**A target elastic constant C33 among crystals of space group P6_3/mmc that contain sulfur**

This part of the data set looks for a crystal among 11 crystals of space group P6_3/mmc that contain sulfur whose elastic constant C33 is 73 GPa, to within 8 GPa. Candidates are calculated one after the other with PBEsol in the unnamed plane-wave code. The following table lists the candidates together with their mean nearest-neighbour distance, which earlier calculations had already provided.

| candidate | mean nearest-neighbour distance (Å) |
|---|---|
| BaNbS3 | 2.6577 |
| InTlS2 | 2.7651 |
| Ga2CS | 2.2711 |
| GaInS3 | 2.4455 |
| BaTaS3 | 2.6544 |
| TlBiS2 | 2.9028 |
| ScTlS2 | 2.7139 |
| AlAuS2 | 2.3119 |
| Hf2SN2 | 2.2381 |
| NaLiS2 | 2.4647 |
| ScInS2 | 2.6938 |

The choice of candidates followed a trend seen in earlier results for crystals of space group P6_3/mmc that contain sulfur, where a larger mean nearest-neighbour distance mostly comes with a lower elastic constant C33.

The search begins with ScInS2, and the calculation gives 118 GPa. The result is too high. A crystal with a larger mean nearest-neighbour distance is chosen next, namely InTlS2, with 2.7651 Å, and the calculation gives 85 GPa. Since the value lies above the target, the search moves to a larger mean nearest-neighbour distance and takes TlBiS2 (2.9028 Å), which yields 69 GPa. That result matches the target of 73 GPa, so this crystal is the one that was sought.